In this example we want to find the strain along [001] under uniaxial stress at which the minimum direct gap of AlB2N3 (Cm) comes to 3.225 eV, within 0.008 eV. We answer this with calculations using PBE in VASP. Only -1, 0, +1 and +2 % are available as settings for the runs, and any answer must be chosen from among them.

A first run at +2 % gives us 3.382 eV.

Since the first run sat at the edge of the available settings and its value was too high, all remaining candidates lie on one side. Of these, +1 % comes next, and it gives 3.339 eV.

The last two runs define a straight line that crosses the target at around -1.7 %. At -1 %, the closest setting to that, the result is 3.225 eV.

The result lies within the tolerance, which means the search is finished. Reaching 3.225 eV took three runs.